## Selection of a crystal by effective hole mass from crystals of two elements

To identify which of 16 crystals of two elements reaches an effective hole mass of 1.68 mₑ, within 0.07 mₑ, the candidates are calculated in turn with LDA in CP2K 2026.2. All calculations were performed on structures relaxed with PBEsol. Values of the minimum direct gap, obtained in earlier calculations, are given for each candidate in the following table.

```
candidate  structure  minimum direct gap (eV)
SiO2        P4_32_12                     6.82
Si4Ge            R3m                     1.25
ZrO2          Pca2_1                     3.86
Ge3N4           P31c                     2.42
Si3N4         P6_3/m                     4.31
SiO2        P4_12_12                     6.81
ZrS2          P2_1/c                     0.83
BN          wurtzite                     8.23
Si5Ge7            Cm                     0.62
SnF2        P4_12_12                     3.68
Si3N4           P31c                     4.66
Ga2O3           R-3c                     2.84
SiGe              Cm                     0.72
AlN         wurtzite                     4.29
Al7Te10          R32                     1.36
Si11Ge          P3m1                     0.88
```

For crystals of two elements, a larger minimum direct gap has mostly been found together with a larger effective hole mass. The next candidate is chosen on this basis.

The first candidate is Si4Ge, for which an effective hole mass of 0.19 mₑ is obtained. As the value is too low, SiO2 (P4_32_12) is calculated next, its minimum direct gap being larger at 6.82 eV. The result is 1.75 mₑ. This crystal matches the target of 1.68 mₑ, and the search is stopped.